We seek, among 9 crystals of space group P-43m that contain selenium, a crystal with a bulk modulus of 19 GPa. A deviation of 2 GPa is accepted. Each candidate is calculated separately with LDA, using CP2K.

Each candidate's volume per atom is available from earlier calculations. These values appear in the table that follows.

| candidate | volume per atom (Å³) |
|---|---|
| Zn4Te3Se | 25.91 |
| Hg4TeSe3 | 29.54 |
| Cd3HgSe4 | 27.69 |
| Hg3PbSe4 | 30.22 |
| Zn4SeS3 | 19.45 |
| Rb4TiSe4 | 33.40 |
| Hg4Te3Se | 32.44 |
| Cs4TiSe4 | 37.55 |
| Hg4SeS3 | 25.59 |

Earlier results for crystals of space group P-43m that contain selenium show a pattern. Those with a larger volume per atom mostly have a lower bulk modulus. This guides the choice of candidates. The search starts with Hg4TeSe3, which gives 54 GPa. This is too high. The next candidate should have a larger volume per atom. We take Cs4TiSe4, with a volume per atom of 37.55 Å³. It gives 18 GPa. The search is complete after two runs. This is the crystal sought.